### Target lattice parameter a among crystals of the CdI2 type

Goal: a lattice parameter a of 3.8941 Å, within 0.0500 Å, among 14 crystals of the CdI2 type. One candidate per run, calculated with rVV10 in the unnamed plane-wave code. Candidates and their known mean atomic mass:

```
candidate  mean atomic mass (u)
SiO2                         20
VSe2                         70
NiSe2                        72
IrTe2                       149
TiTe2                       101
TiS2                         37
SnO2                         50
GeSe2                        77
TaO2                         71
Al2Ru                        52
VS2                          38
SnI2                        124
CrTe2                       102
VTe2                        102
```

For crystals of the CdI2 type, the lattice parameter a is mostly larger where the mean atomic mass is higher, according to earlier results. The next candidate is chosen on this basis.

TaO2 comes first and gives 3.0783 Å. This is too low, so the next candidate has a higher mean atomic mass: TiTe2, with 101 u. It gives 3.8255 Å. Too low. A candidate with a higher mean atomic mass is next, CrTe2 (102 u), which gives 3.8705 Å. With this crystal the target 3.8941 Å is met, and the search ends after three runs.